### Selecting among crystals of four elements by maximum zone-centre phonon frequency without LO shift

Among 13 crystals of four elements, one is sought whose maximum zone-centre phonon frequency without LO shift is 599 cm⁻¹, within 30 cm⁻¹. Each candidate is calculated in turn, using PBEsol in the unnamed plane-wave code.

The table below lists the bulk modulus of each candidate. These values come from earlier calculations.

| candidate | structure | bulk modulus (GPa) |
|---|---|---|
| Zr6AlSnC2 | Fm-3m | 145.60 |
| Cu2HgSiSe4 | I-42m | 69.47 |
| Ti4AlSiN2 | P-6m2 | 178.49 |
| SrNb2PbO6 | P4/mmm | 192.35 |
| Al3GaInP5 | R3m | 81.63 |
| TaNb2WC2 | P3m1 | 265.38 |
| ZnPdRuPb | P4mm | 150.56 |
| Li2TaNbO6 | R-3 | 146.78 |
| NbAlWC | P6_3mc | 205.57 |
| AgAuPd2Sn2 | P-3m1 | 132.27 |
| InNiAuSn | P3m1 | 109.15 |
| MgZrAl2O6 | P4/mmm | 209.76 |
| La2TiInO6 | R-3 | 158.62 |

Earlier results for crystals of four elements show that those with a higher bulk modulus mostly have a higher maximum zone-centre phonon frequency without LO shift. This guides the choice.

The search starts with SrNb2PbO6. It gives 638 cm⁻¹.

This lies above the target. A crystal with a lower bulk modulus is tried next: Ti4AlSiN2, at 178.49 GPa. The result is 613 cm⁻¹.

This is the crystal that was looked for. The search ends here.